Below, the share of Zn replaced by Ga is varied for Zn2TeS (R3m) until its lattice parameter a lies within 0.004 Å of 4.165 Å. The calculations were done in SevenNet with SevenNet-l3i5+D3(BJ). Keep in mind that runs exist for 0, 7.14, 12.5 and 25 % only.

The search begins with a run at 0 %. The result is 4.083 Å. The first run was made at an extreme setting, and the result was below the target. Only one side of the range is left to try. With 12.5 % the value is 4.129 Å. Drawing a straight line through the last two results, we expect the target at about 22.3 %. The run at 25 %, the nearest setting we can use, gives 4.165 Å. That is close enough to the target of 4.165 Å, and the search ends after three runs.

For reference, all of these runs are collected in the following table, in the order they were carried out.

\begin{tabular}{lr}
\hline
share replaced (\%) & a (Å) \\
\hline
0 & 4.083 \\
12.5 & 4.129 \\
25 & 4.165 \\
\hline
\end{tabular}